Among 12 crystals of space group I4/mmm that contain silicon, the task is to find one with a linear thermal expansion coefficient at 300 K of 13.75 ×10⁻⁶/K, within 0.30 ×10⁻⁶/K. The linear thermal expansion coefficient at 300 K is calculated with PBEsol in VASP 6.6.1, one candidate at a time.

Earlier calculations give the shear modulus of each candidate, as listed below.

```
candidate  shear modulus (GPa)
LaRh2Si2                 86.08
HfCo2Si2                114.55
CaRh2Si2                 82.39
LuOs2Si2                 84.68
ZrNi2Si2                 88.74
LuNi2Si2                 72.88
LaOs2Si2                 83.73
WSi2                    199.63
ZrPd2Si2                 60.59
SrPd2Si2                 47.37
SrAu2Si2                 45.42
SrCo2Si2                 68.51
```

In earlier results for crystals of space group I4/mmm that contain silicon, the shear modulus and the linear thermal expansion coefficient at 300 K mostly move in opposite directions, so that a higher shear modulus tends to mean a smaller linear thermal expansion coefficient at 300 K. The candidates are picked with this in mind.

Starting with SrAu2Si2, the calculated linear thermal expansion coefficient at 300 K is 15.34 ×10⁻⁶/K. This is too high, so the next candidate has a higher shear modulus: SrCo2Si2, whose shear modulus is 68.51 GPa. It gives 10.74 ×10⁻⁶/K. A linear estimate puts the target at a shear modulus of about 53.40 GPa. Of the remaining crystals, SrPd2Si2 comes closest with 47.37 GPa, and its calculation gives 13.62 ×10⁻⁶/K. That value is close enough to 13.75 ×10⁻⁶/K, so this crystal is the one sought, found after three runs.